Which biaxial strain in the (001) plane gives SiGe2Sn (I-42d) a maximum zone-centre phonon frequency without LO shift of 371.69 cm⁻¹, to within 1.00 cm⁻¹? This is determined by calculations with GFN1-xTB in tblite. Runs are possible at -3, -2, -1 and 0 % only.

At 0 %, the result is 355.30 cm⁻¹. Too low at the extreme setting, so the next run moves inward. At -2 % the result is 372.00 cm⁻¹. That meets the target of 371.69 cm⁻¹. Search complete.